### Screening of crystals that contain scandium for a specified effective electron mass

We sought to identify which of 13 crystals that contain scandium has an effective electron mass of 0.597 mₑ, to within 0.020 mₑ, by calculating the effective electron mass of one candidate at a time with r2SCAN in VASP. Prior to these calculations, all structures were relaxed with PBEsol. For reference, the previously calculated band gap of each candidate is given in the table.

| candidate | band gap (eV) |
|---|---|
| ScAl5N6 (P3m1) | 3.4 |
| ScGaCu2O4 (P-3m1) | 1.4 |
| Sc5GaN6 (P-6m2) | 1.4 |
| MgSc2O4 (spinel) | 4.5 |
| GdScO3 (Pnma) | 4.4 |
| ScAlN2 (P2/m) | 1.1 |
| Y2Sc2InN5 (R3m) | 1.0 |
| Sc6AlInN8 (P-42m) | 2.7 |
| YSc3In3N7 (R3m) | 1.5 |
| Mg3ScGaO6 (R3m) | 3.3 |
| ScGa3O6 (R-3) | 4.2 |
| LaScO3 (P2_1/m) | 4.3 |
| ScGaAsN (P3m1) | 0.8 |

The selection relied on a trend seen in earlier results for crystals that contain scandium, in which a larger band gap usually accompanies a larger effective electron mass.

1. The search started with Sc6AlInN8, yielding 0.386 mₑ.
2. Since the value was too low, Mg3ScGaO6 was calculated next, its band gap of 3.3 eV being larger. The result was 0.514 mₑ.
3. Linear estimation from the two most recent results points to a band gap of about 3.7 eV. Among the remaining crystals, ScAl5N6, with 3.4 eV, is closest and gave 0.965 mₑ.

On the basis of the results obtained so far and the rule that guided the search, the sought crystal should have a band gap between 3.3 eV and 3.4 eV. None of the untried candidates falls within this range. The closest value found was that of Mg3ScGaO6, at 0.514 mₑ.